**Locating a target band gap among crystals that contain nitrogen**

We want to find, among 16 crystals that contain nitrogen, one whose band gap is 5.113 eV to within 0.200 eV. Each candidate is calculated in turn with HSE06@PBE in GPAW. Before these calculations, all structures were relaxed with PBEsol.

The candidates and their known mean atomic mass are these:

| candidate | structure | mean atomic mass (u) |
|---|---|---|
| Si3Ge3N8 | Cc | 29.6 |
| SrCaNF | R3m | 40.2 |
| Al2In3N5 | Cm | 46.8 |
| NbN | I4_1md | 53.5 |
| AlGaPN | Cm | 35.4 |
| SiGeSn4N8 | Pm | 49.1 |
| MgIn2GeN4 | I-4 | 47.8 |
| Mg3CdI2N2 | Cmm2 | 58.4 |
| AlGa2N3 | P6_3mc | 34.7 |
| Y3Si6N11 | P4bm | 29.5 |
| Mg4Si3GeN8 | P1 | 22.9 |
| NaH2N | Fddd | 9.8 |
| Ca6TeCN2 | P4/mmm | 40.8 |
| KSeCN | Pbcm | 36.0 |
| MgIn2SnN4 | Pm | 53.6 |
| Al3InN4 | Cm | 31.5 |

In earlier results for crystals that contain nitrogen, the mean atomic mass and the band gap mostly move in opposite directions, those with a higher mean atomic mass having a smaller band gap. We follow this trend in choosing. We begin with MgIn2GeN4, which gives 1.925 eV. This is too low, so we turn to a crystal with a lower mean atomic mass: Mg4Si3GeN8, with 22.9 u. It gives 5.131 eV. This is the crystal that was sought, so the search ends here.